Finding the biaxial strain in the (001) plane at which BaTiO3 (cubic perovskite) reaches a target volume per atom

Here the task is to tune the biaxial strain in the (001) plane until the volume per atom of BaTiO3 (cubic perovskite) is 12.942 Å³, within 0.030 Å³. The runs are done with PBE in VASP. The settings you can choose from are -0.8, 0, +0.8 and +1.6 %, and nothing in between can be run.

The first run, at +1.6 %, gives 13.267 Å³. At this point the result is too high, and stretching a crystal usually gives it more volume. The search therefore continues with +0.8 %, which yields 13.129 Å³. A linear estimate based on the last two runs points to about -0.28 %. We take the nearest available setting, 0 %, which gives 12.995 Å³. We are closer now, but still short of the target. Going further to -0.8 % gives 12.863 Å³. The target of 12.942 Å³ sits between the results for -0.8 % and 0 %, but no setting lies between these two, and neither result is within the tolerance. The closest is 0 %, with 12.995 Å³. A straight line through both results hits the target at about -0.32 %.

Here are all of these runs together, in the order we carried them out.

| strain (%) | volume per atom (Å³) |
|---|---|
| 1.6 | 13.267 |
| 0.8 | 13.129 |
| 0 | 12.995 |
| -0.8 | 12.863 |